The task is to find a band gap of 5.81 eV, within 0.10 eV, among 10 crystals of space group P3m1. Candidates are calculated one at a time using G0W0@LDA in ABINIT 10.8.3. Before these calculations, all structures were relaxed with a different method, PBEsol. The following table gives the known mean atomic mass for all candidates.

| candidate | mean atomic mass (u) |
|---|---|
| AlIn2P3 | 58.26 |
| GaBP2 | 35.62 |
| Al2GaN3 | 27.62 |
| HgPbSeS | 129.71 |
| GaAlN2 | 31.18 |
| SrGaSiH | 46.61 |
| SrGaGeH | 57.75 |
| AlGa2N3 | 34.74 |
| SrGaSnH | 69.27 |
| AlBN2 | 16.45 |

Earlier results for crystals of space group P3m1 show that those with a higher mean atomic mass mostly have a smaller band gap. This guides the choice of candidates.

The first result, for SrGaSiH, is 0.81 eV. Since the value is below the target, we turn to AlBN2, with a lower mean atomic mass of 16.45 u. It returns 5.75 eV. With this, the crystal that was looked for is found.